## Biaxial strain in the (001) plane and the volume per atom of Li3CuO3 (P4_2/mnm)

Calculations with PET-OMat-S+D3(BJ) in UPET show at which biaxial strain in the (001) plane the volume per atom of Li3CuO3 (P4_2/mnm) comes to 9.17 Å³, within 0.03 Å³. We can compute results at -3, -1.5, 0, +1.5 and +3 %, and at no other setting.

The search begins at +3 %, with a result of 9.71 Å³.

The value so far is too high. It is known that stretching a crystal usually gives it more volume. The next run therefore used +1.5 % and gave 9.55 Å³.

Drawing a straight line through the last two results gives about -2.1 %. The run at -1.5 %, the nearest setting, yields 9.25 Å³.

The last two runs define a straight line. It meets the target near -2.3 %. The nearest setting we can use is -3 %, which gives 9.11 Å³.

The search stops here with no match. The results for -3 % and -1.5 % enclose the target of 9.17 Å³, but neither is close enough. Of the two, -3 % is closer, with 9.11 Å³. A linear estimate puts the target at about -2.4 %.

The table shows the full set of runs in their original order.

| strain (%) | volume per atom (Å³) |
|---|---|
| 3 | 9.71 |
| 1.5 | 9.55 |
| -1.5 | 9.25 |
| -3 | 9.11 |